Candidates from 8 crystals of three elements are calculated one by one with mBJ in VASP 6.6.1 until one has an effective hole mass of 0.647 mₑ within 0.040 mₑ. The calculations use structures previously relaxed with r2SCAN+D3(BJ). The table lists the band gap of each candidate from previous calculations.

```
candidate,band gap (eV)
Al4Se3S (P3m1),1.974
MgSnO2 (P4mm),2.552
CdSnO2 (P4mm),1.260
ThSe2S (Pm),1.703
Th2Se3S3 (Pm),2.200
Th2SeS5 (Pm),2.214
Hg2TeO4 (P2/c),1.371
In2Se2S (P-3m1),0.995
```

Since earlier results for crystals of three elements show that a larger band gap mostly goes with a larger effective hole mass, the choice follows this trend.

We start with Th2SeS5, whose effective hole mass comes out as 1.610 mₑ. Since the result is too high, we turn to a smaller band gap and take In2Se2S (0.995 eV). It gives 0.454 mₑ. A straight line through the last two results puts the target at a band gap of about 1.199 eV. Of those left, CdSnO2 (1.260 eV) comes nearest and gives 0.848 mₑ. The search ended with no match. The guiding rule and the results so far place the band gap of the wanted crystal between 0.995 eV and 1.260 eV. No untried candidate lies in this interval. Closest result: In2Se2S, with 0.454 mₑ.